Here we have 10 crystals of space group P2_1/m, and we look for one with a density of 6.909 g/cm³, within 0.090 g/cm³. The density is calculated for one candidate at a time with r2SCAN+rVV10 in the unnamed code. The table below lists the mean atomic mass of each candidate, which we already know.

```
candidate	mean atomic mass (u)
GeSnSe2	87.3
GePbSe2	109.4
Ti2BC	29.6
GeSnTe	106.3
Al2Cu	39.2
ZrSe3	82.0
HfSe3	103.9
SrSeO3	42.9
MgSnO2	43.8
Ge2Te	91.0
```

To choose well, we use what earlier results show for crystals of space group P2_1/m, namely that a higher mean atomic mass mostly comes with a higher density. We start with ZrSe3. Its density comes out as 5.659 g/cm³. We are below the target, which points to a higher mean atomic mass. The next candidate is GePbSe2, with a mean atomic mass of 109.4 u, and it gives 6.867 g/cm³. So this is the crystal we were looking for, and the search stops here after two runs.